At which biaxial strain in the (001) plane does the density of HgI (I4/mmm) reach 7.56 g/cm³, within 0.02 g/cm³? We answer this with HSE06+D3 calculations in VASP 6.6.1. Our calculations admit no settings other than -3, -2, -1 and 0 %.

We begin at -3 % and obtain 7.71 g/cm³.

So far the value is too high. Given that stretching a crystal usually lowers its density, the search turns to -2 %, where the calculation yields 7.57 g/cm³.

Here the result reaches the target of 7.56 g/cm³ within the tolerance, and the search ends.